Here we search for the biaxial strain in the (0001) plane at which the in-plane stress of Ge3Sn2 (R-3m) equals -1.0 GPa to within 0.2 GPa, using PBE in VASP 6.6.1. The settings we can compute are limited to -1.6, -0.8, +0.8 and +1.6 %.

To begin with, we calculate at +1.6 % and get 1.6 GPa. The value so far is too high. Since more stretching needs more tensile stress, the next setting to try is +0.8 %, which gave 0.9 GPa.

Drawing a straight line through the last two results puts the target at about -1.37 %. We run at -1.6 %, the closest setting available, and get -1.9 GPa. From a straight line through the two latest points, the target should lie near -0.83 %. At -0.8 %, the nearest available setting, we get -0.9 GPa. This is close enough to the target of -1.0 GPa, and the search ends after four runs.